PBEsol calculations in VASP 6.6.1 are run one candidate at a time to find which of 10 gallium vacancies has a defect formation energy of 1.69 eV, within 0.20 eV. Values of the outward shift of the neighbours from earlier calculations are collected below for all candidates.

| candidate | crystal structure | defect | mean outward shift of neighbours (Å) |
|---|---|---|---|
| GaIn2N3 | Imm2 | Ga vacancy, cell of 29 atoms | 0.30 |
| GaSb | zinc blende | Ga vacancy, cell of 31 atoms | −0.39 |
| Ga5InAs6 | P31m | Ga vacancy (site 2 of 2), cell of 35 atoms | −0.31 |
| GaInTe2 | R-3m | Ga vacancy, cell of 27 atoms | −0.03 |
| GaP | wurtzite | Ga vacancy, cell of 35 atoms | −0.18 |
| Ga2AsP | Cmm2 | Ga vacancy (site 4 of 4), cell of 31 atoms | −0.25 |
| Sc2GaInO6 | R3 | Ga vacancy, cell of 39 atoms | 0.24 |
| Ga2InN3 | I-4m2 | Ga vacancy, cell of 29 atoms | 0.27 |
| ScGaN2 | Imma | Ga vacancy (site 1 of 2), cell of 31 atoms | 0.10 |
| AlGa2In3P6 | Pm | Ga vacancy (site 2 of 2), cell of 23 atoms | −0.20 |

Guiding the choice here is a trend from earlier results for gallium vacancies, in which a larger outward shift of the neighbours mostly comes with a higher defect formation energy. The search begins with the Ga vacancy in ScGaN2, which gives 5.73 eV. The Ga vacancy in Ga2AsP follows, as its outward shift of the neighbours of −0.25 Å is smaller and the last result was too high. The result is 3.68 eV. Since the result is too high, the Ga vacancy in GaSb is chosen for its smaller outward shift of the neighbours (−0.39 Å). It gives 1.82 eV. The search is complete, since this crystal's result is within the tolerance.